## Selecting from crystals of three elements by effective hole mass

The aim is to find, among 13 crystals of three elements, a crystal whose effective hole mass is 1.4 mₑ within 0.1 mₑ. Each candidate is calculated in turn with rSCAN in GPAW 26.7.0. The structures used here had earlier been relaxed with r2SCAN.

The following values of minimum direct gap for the candidates come from earlier calculations.

\begin{tabular}{lrr}
\hline
candidate & structure & minimum direct gap (eV) \\
\hline
Al2GeSe & I-42d & 1.71 \\
Cs3AuTe & P6\_3/mmc & 2.28 \\
KSnSb & P6\_3mc & 0.53 \\
Cs3AuSe & P6\_3/mmc & 2.09 \\
Ga5As3P2 & Imm2 & 1.44 \\
PbZrO3 & P4mm & 3.02 \\
LaNbO4 & P-4m2 & 2.40 \\
Ga5As2P3 & C2 & 1.81 \\
Hf3Ge3N8 & P-6 & 2.04 \\
Cs3AuS & P6\_3/mmc & 2.07 \\
HfPbO3 & P4mm & 3.03 \\
Ag3SCl & R3 & 1.23 \\
KSnAs & P6\_3mc & 0.66 \\
\hline
\end{tabular}

Among crystals of three elements, a larger minimum direct gap mostly goes with a larger effective hole mass, according to earlier results. The choice of candidate follows this.

The search starts with Ga5As3P2, which gives 0.2 mₑ. Too low, so the search moves to a larger minimum direct gap. Hf3Ge3N8, at 2.04 eV, gives 1.4 mₑ. Its result matches the target of 1.4 mₑ within the tolerance, and the search stops after two runs.